Target volume per atom within crystals of space group P-4m2

Target: a volume per atom of 34.058 Å³ within 0.900 Å³, among 10 crystals of space group P-4m2. Each candidate is calculated in turn with PBE in SIESTA.

The candidates with their known mean atomic mass:

| candidate | mean atomic mass (u) |
|---|---|
| AlInP2 | 50.9 |
| LaNbO4 | 49.3 |
| Al2AsN | 35.7 |
| NbAlO4 | 30.6 |
| LuNbO4 | 55.3 |
| BiVO4 | 54.0 |
| GeSn3 | 107.2 |
| Ba3La2Bi3 | 164.6 |
| ScNbO4 | 33.6 |
| YNbO4 | 41.0 |

For crystals of space group P-4m2, earlier results link a higher mean atomic mass mostly to a larger volume per atom. The choice of candidates follows this.

1. Starting with LuNbO4: volume per atom 11.556 Å³.
2. Below the target, so a higher mean atomic mass is tried next. Ba3La2Bi3, at 164.6 u, gives 41.225 Å³.
3. The result is too high, which points to a lower mean atomic mass. The next candidate is therefore GeSn3, with a mean atomic mass of 107.2 u, and it gives 33.877 Å³.

This crystal is the one looked for, and the search ends here.